**Which pressure brings Sn2TeS (P4/mmm) to the target lattice parameter c?**

At which pressure does the lattice parameter c of Sn2TeS (P4/mmm) come to 6.136 Å, within 0.004 Å? We answer this with PBEsol calculations in CP2K 2026.2. The settings we can compute are limited to 0, 0.5, 1 and 2 GPa.

To begin with, we calculate at 0 GPa and get 6.161 Å. The value so far is too high. Since pressure usually shortens the lattice parameters, the next setting to try is 0.5 GPa, which gave 6.136 Å. With that, the result is within the tolerance and the search is done.